We searched for the pressure that brought the elastic constant C12 of TiAl3 (I4/mmm) to 112.78 GPa, within 1.00 GPa, using PBEsol calculations performed with VASP. The grid of settings comprised 0, 1.5, 3 and 6 GPa only.

The initial setting was 0 GPa, giving 90.05 GPa. A value that was too low came from the first run, which used an extreme setting. The remaining settings all lay on one side, so 3 GPa was taken next, with a result of 101.54 GPa. The straight line through the previous two runs crossed the target at about 5.9 GPa. At 6 GPa, the setting nearest to this, the value was 112.59 GPa. The result met the target of 112.78 GPa within the tolerance, so no further runs were made.